We search among 10 crystals of space group C222 for one with a formation energy of −3.16 eV/atom within 0.10 eV/atom, computing one candidate after the other with PBEsol in SIESTA 5.4.2. We start from the mean nearest-neighbour distance of the candidates, which earlier calculations provide and the following table shows.

| candidate | mean nearest-neighbour distance (Å) |
|---|---|
| ZnCd3HgTe4Se | 2.6696 |
| Hf2GeO6 | 1.8341 |
| CoNiSn8 | 2.6794 |
| In8CuAu | 2.7574 |
| HfTiNb2Ge8 | 2.6458 |
| ZrHfTa2O8 | 2.0332 |
| In3SbP2 | 2.6168 |
| GaInSb2 | 2.8922 |
| TiTaSi3Ge | 2.5383 |
| Mg3Cu5 | 2.5808 |

To choose candidates, we use a trend from earlier results: among crystals of space group C222, a larger mean nearest-neighbour distance mostly comes with a higher formation energy.

The first candidate is HfTiNb2Ge8, and its formation energy comes out as −0.46 eV/atom. Too high, so we turn to a smaller mean nearest-neighbour distance and pick ZrHfTa2O8 (2.0332 Å). The result is −3.15 eV/atom. The search ends with ZrHfTa2O8, which gives −3.15 eV/atom and meets the target of −3.16 eV/atom.